At which share of Br replaced by Cl does Cs2GeSnBr6 (P4/mmm) reach a band gap of 0.642 eV, within 0.006 eV? We answer this with PBE+D3 calculations in CP2K 2026.2. We can run at 0, 33.3, 50, 83.3 and 100 % only.

The first run, at 100 %, gives 0.659 eV. Starting from an extreme setting left just one direction open once the first value proved too high. Next in line is 50 %, which yields 0.443 eV. The results at 50 % and 100 % enclose the target, so 83.3 % comes next and yields 0.645 eV. This lies within the tolerance of the target, so the search ends after three runs. For exactly 0.642 eV, interpolation between runs suggests about 82.8 %.